The volume per atom of Si4Ge5Sn (Imm2) depends on the biaxial strain in the (001) plane. Runs with PET-OMAD-S in UPET are used to find where it comes to 21.99 Å³, within 0.05 Å³. Runs can only be done at -2, -1, 0, +1 and +2 %. Nothing in between is available.

The search begins at 0 %, with a result of 22.47 Å³. We know that stretching a crystal usually gives it more volume. With the value so far too high, the next setting to try is -2 %. It gives 21.99 Å³. That is close enough to the target of 21.99 Å³, so the search stops here after two runs.